Which pressure brings KSnI3 (cubic perovskite) to the wanted lattice parameter a

I searched for the pressure at which the lattice parameter a of KSnI3 (cubic perovskite) is 6.201 Å, give or take 0.030 Å, using r2SCAN in GPAW. For the setting itself, the options are limited to 0, 2, 4, 6 and 8 GPa.

The first run, at 6 GPa, gave 5.780 Å.

With the current value too low, and given that pressure usually shortens the lattice parameters, the sensible next step was 2 GPa. It produced 6.014 Å.

Drawing a straight line through the last two results puts the target near -1.2 GPa, so I went to the closest setting, 0 GPa, and got 6.216 Å.

With that, the target of 6.201 Å is met within the tolerance, and the search is done.